This entry seeks the biaxial strain in the (0001) plane at which Zn5Te3Se2 (R3m) has a mean nearest-neighbour distance of 2.5045 Å. A deviation of 0.0010 Å is accepted. The runs use PBEsol in VASP. Only the settings -3.6, -2.4, -1.2 and 0 % are available for runs.

Starting at 0 % gives a value of 2.5247 Å.

The value so far is too high. It is known that stretching a crystal usually moves its atoms apart. The next setting is chosen on the side this points to. That setting is -2.4 %. It gives 2.5046 Å.

This is close enough to the target. No further runs are needed.